### Searching sheets that contain hafnium for a target band gap

The aim was to identify which of 13 sheets that contain hafnium had a band gap of 0.248 eV within 0.050 eV. Candidates were calculated one after the other with PBE+D3(BJ) in the unnamed code.

Earlier calculations had provided the mean nearest-neighbour distance for every candidate, as summarised in the following table.

| candidate | form | mean nearest-neighbour distance (Å) |
|---|---|---|
| Hf4Te6SeS | single layer | 2.7383 |
| Hf2TeSe2S | 2 layers | 2.6368 |
| Hf3SnSe2S6 | 2 layers | 2.5709 |
| Zr2HfSe6 | 4 layers | 2.6734 |
| ZrHfSn2S8 | single layer | 2.5393 |
| Hf4PtSe2S8 | 2 layers | 2.5133 |
| HfBrN | 3 layers | 2.3327 |
| ZrHf2Nb2S10 | 2 layers | 2.5020 |
| HfTaSe4 | 4 layers | 2.6131 |
| ZrHf2Se6 | 2 layers | 2.6734 |
| HfPt2S6 | 2 layers | 2.4135 |
| Zr3Hf2S10 | single layer | 2.5516 |
| ZrHf2Se4S2 | 2 layers | 2.5990 |

Among sheets that contain hafnium, a larger mean nearest-neighbour distance had mostly gone with a smaller band gap in earlier results, and this was used to select the next candidate. The search started with ZrHfSn2S8 and obtained 1.311 eV. The value lay above the target, and the search moved to a larger mean nearest-neighbour distance. The candidate Hf4Te6SeS, with a mean nearest-neighbour distance of 2.7383 Å, gave 0.000 eV. The result fell short of the target, so a candidate with a smaller mean nearest-neighbour distance was calculated next. For Zr2HfSe6, with 2.6734 Å, the result was 0.231 eV. The result met the target of 0.248 eV within the tolerance, and this crystal was taken as the one sought.